Maximum gap near the Fermi level among mercury-doped crystals

In this part we want to find which of 11 mercury-doped crystals has a maximum gap near the Fermi level of 0.7 eV, within 0.1 eV. The maximum gap near the Fermi level is calculated for one candidate at a time with r2SCAN in the unnamed plane-wave code. We start from the distances to the site's neighbours of the candidates, which were calculated before:

| candidate | crystal structure | defect | mean distance to neighbours (Å) |
|---|---|---|---|
| ZnAg2SiS4 | Pc | Hg-doped, cell of 32 atoms | 2.54 |
| Al6SbAs5 | P3m1 | Hg-doped, cell of 48 atoms | 2.61 |
| MgCu2GeTe4 | I-42m | Hg-doped, cell of 40 atoms | 2.83 |
| LaGaO3 | R-3c | Hg-doped, cell of 30 atoms | 2.20 |
| ZnCu2SiTe4 | I-42m | Hg-doped, cell of 32 atoms | 2.82 |
| AlGa3O6 | R3 | Hg-doped, cell of 40 atoms | 2.23 |
| CaAl2O4 | P2_1/m | Hg-doped, cell of 56 atoms | 2.15 |
| GaInO3 | P6_3/mmc | Hg-doped, cell of 40 atoms | 2.28 |
| LiGeBO4 | I-4 | Hg-doped, −1.2% biaxial strain in the (001) plane, cell of 56 atoms | 2.30 |
| AlGa2N3 | P6_3mc | Hg-doped, cell of 36 atoms | 2.21 |
| Na2H6SeSO10 | P1 | Hg-doped, cell of 40 atoms | 2.67 |

Our choice was guided by earlier results for mercury-doped crystals, where those with a larger distance to the site's neighbours mostly have a smaller maximum gap near the Fermi level. The first candidate is Hg-doped MgCu2GeTe4, and its maximum gap near the Fermi level comes out as 0.3 eV. The result is too low. Hg-doped Na2H6SeSO10, with a distance to the site's neighbours of 2.67 Å, is a candidate with a smaller distance to the site's neighbours, and it gives 2.3 eV. Drawing a straight line through the two latest results, we expect the target near a distance to the site's neighbours of 2.80 Å. The closest remaining candidate is Hg-doped ZnCu2SiTe4 at 2.82 Å, which gives 0.4 eV. That is where we had to stop. Our results and the search rule point to a distance to the site's neighbours somewhere between 2.67 Å and 2.82 Å, and none of the candidates left on the list sits in that range. Hg-doped ZnCu2SiTe4 came closest, with 0.4 eV.